The goal is to find, among 13 crystals of space group R-3, a crystal whose band gap is 1.5 eV to within 0.2 eV. The band gap was computed with LDA in SIESTA, candidate by candidate.

Here is the mean nearest-neighbour distance for each candidate, taken from earlier calculations:

| candidate | mean nearest-neighbour distance (Å) |
|---|---|
| CaMgC2O6 | 1.4726 |
| TiZnCl6 | 2.3367 |
| HfCdO3 | 2.0561 |
| Ba2TaBiO6 | 2.1498 |
| YScO3 | 2.0843 |
| MnCoO3 | 1.8490 |
| TiSn2Se6 | 2.6041 |
| MgSiO3 | 1.8035 |
| Zr2TiSe6 | 2.5859 |
| Cu2IrReN6 | 1.9266 |
| Mo6SnS8 | 2.4108 |
| CsAlC2O6 | 1.5146 |
| LiBiO3 | 2.0845 |

Earlier results for crystals of space group R-3 show that a larger mean nearest-neighbour distance mostly goes with a smaller band gap, so that's a useful guide for picking the next candidate.

1. HfCdO3 comes first, at 3.1 eV.
2. That's above the target. Next is TiZnCl6, whose mean nearest-neighbour distance is larger at 2.3367 Å, and it gives 1.6 eV.

This one meets the target of 1.5 eV, so the search ends here after two runs.